Selecting a crystal with a set density from crystals that contain silicon

Which of 9 crystals that contain silicon has a density of 8.237 g/cm³, within 0.200 g/cm³? Candidates are calculated one at a time with r2SCAN in VASP 6.6.1.

The mean atomic mass is available for all candidates beforehand:

| candidate | structure | mean atomic mass (u) |
|---|---|---|
| TiVSi4 | Amm2 | 35 |
| Ta2WSi4Ge | Pmm2 | 91 |
| Nb8Ni2SiSn | P422 | 84 |
| Si3Pb | Fmm2 | 73 |
| CoSi | zinc blende | 44 |
| FeSi2 | P4/mmm | 37 |
| SiAs2O7 | P6_3/m | 29 |
| Al3Co4SiGe4 | I-42m | 53 |
| Si3Ge4Sn3 | Cm | 73 |

For crystals that contain silicon, the density is mostly higher where the mean atomic mass is higher, according to earlier results. The next candidate is chosen on this basis. Starting with FeSi2, the result is 5.070 g/cm³. To raise the result, Si3Pb is tried, with a higher mean atomic mass of 73 u. It gives 4.709 g/cm³. For Si3Pb, the result moved the wrong way despite its mean atomic mass, so the rule of thumb is not exact. The search goes on. Since the value is too low, the next candidate is Ta2WSi4Ge, whose mean atomic mass is higher (91 u). Result: 9.781 g/cm³. Linear estimate: mean atomic mass of about 86 u. Nearest remaining candidate: Nb8Ni2SiSn (84 u), giving 8.291 g/cm³. The search stops here, since this crystal matches 8.237 g/cm³.